**Finding the pressure at which LiC (Immm) has a desired mean nearest-neighbour distance**

Using GPAW with r2SCAN, we searched for the pressure that brought the mean nearest-neighbour distance of LiC (Immm) to 1.699 Å, within a tolerance of 0.003 Å. Only the settings 0, 2, 4 and 8 GPa were available for the calculations.

The first run, at 0 GPa, gave 1.728 Å.

The result was too high, so the next setting was taken on the side indicated by the relation that pressure usually brings the atoms closer together. 4 GPa was then calculated, giving 1.699 Å. This met the target of 1.699 Å within the tolerance, completing the search after two runs.